### Finding the pressure that gives Ba2ZrSnO6 (Fm-3m) the wanted minimum direct gap

We want the pressure at which Ba2ZrSnO6 (Fm-3m) has a minimum direct gap of 4.467 eV, within 0.030 eV. The calculations for this are done with PBEsol in VASP 6.6.1. For this question, the runs are limited to 0, 2, 4, 6 and 8 GPa. Other settings cannot be computed here.

At 8 GPa, the first calculation gives 4.734 eV.

Here is what we know so far: the first run used the end of the range, and its value is too high. The remaining settings all lie on one side of it. Trying 4 GPa next, we get 4.466 eV. We have hit the target of 4.467 eV closely enough, so no more runs are needed. In total the search took two runs.